**Selecting one of the crystals of four elements by its longitudinal speed of sound**

Goal: a longitudinal speed of sound of 5.55 km/s, within 0.08 km/s. Candidates: 13 crystals of four elements. Method: LDA in VASP 6.6.1, one candidate per run.

Here is the volume per atom for each candidate, taken from earlier calculations.

```
candidate   structure  volume per atom (Å³)
Li2TaNbN4        C2/m                 9.976
BaLaFe2O6       Fm-3m                11.120
Li2TaSbO6          R3                10.154
YScGa2N4         P2/m                10.808
HfCrW2N2         P4mm                11.454
ZrTiNi2Ge2      P-4m2                15.225
Ba2HfPbO6      P4/mmm                14.624
ScAlGaN3         P3m1                 9.431
AlGa4As3P2        R3m                21.182
CsKMgSe2        P-4m2                32.075
AlGaIn2O6          R3                10.609
AlGaIn2N4          Pm                12.724
B3SbAsP          Imm2                13.992
```

Earlier results for crystals of four elements give a useful rule. A larger volume per atom mostly comes with a lower longitudinal speed of sound. So the volume per atom guides the choice.

We start with Li2TaSbO6. The result is 6.60 km/s. Since the result is too high, we choose a crystal with a larger volume per atom. This is ZrTiNi2Ge2, at 15.225 Å³. Its result is 6.27 km/s. This is too high. So the next crystal should have a larger volume per atom. We take AlGa4As3P2, with volume per atom 21.182 Å³. It gives 5.59 km/s. So this is the crystal we were looking for.